We sought which of 13 crystals of three elements has a volume per atom of 25.8 Å³, within 0.6 Å³, calculating the volume per atom one candidate at a time with SCAN in VASP.

Each candidate's mean atomic mass, known in advance, is listed below.

| candidate | mean atomic mass (u) |
|---|---|
| In4Sb3P (P-43m) | 106.9 |
| KNbSe3 (cubic perovskite) | 73.8 |
| ZrInNi2 (Heusler) | 80.9 |
| NbGaFe2 (Heusler) | 68.6 |
| Pb2SeS (P4/mmm) | 131.4 |
| CsCuCl3 (cubic perovskite) | 60.6 |
| SnSiO4 (I4_1md) | 35.1 |
| VAuO3 (R-3) | 59.2 |
| Ge6Te5Se (Cm) | 96.1 |
| La2In8Ir (P4/mmm) | 126.2 |
| TiMoC (R3m) | 51.9 |
| AlCuRh (Fmmm) | 64.5 |
| HfPbO3 (cubic perovskite) | 86.7 |

Since earlier results for crystals of three elements show that a higher mean atomic mass mostly goes with a larger volume per atom, the candidates are chosen with this in mind. We began with In4Sb3P, whose volume per atom comes out as 32.2 Å³. As the result is too high, ZrInNi2 was taken next because of its lower mean atomic mass, 80.9 u, and it gives 15.2 Å³. A linear estimate from the last two results places the target near a mean atomic mass of 97.1 u. The closest remaining candidate is Ge6Te5Se, with 96.1 u. It gives 26.1 Å³. As this value agrees with 25.8 Å³ within the tolerance, this is the crystal sought, and the search ends here.